Target: a band gap of 2.09 eV (tolerance 0.01 eV) for KTi2BiO6 (Fm-3m), adjusted through the pressure. Method: r2SCAN, GPAW 26.7.0. The computed settings are restricted to 0, 2, 4, 6 and 8 GPa.

The search starts at 6 GPa, with a result of 2.06 eV.

The value is too low. To determine the direction of change, a second run at 2 GPa was made, which gives 1.99 eV.

A linear estimate based on the last two runs gives about 7.7 GPa. Of the available settings, 8 GPa is closest. It yields 2.10 eV.

The result agrees with the target of 2.09 eV within the tolerance, so no further runs were made.

The following table lists all runs in chronological order.

| pressure (GPa) | band gap (eV) |
|---|---|
| 6 | 2.06 |
| 2 | 1.99 |
| 8 | 2.10 |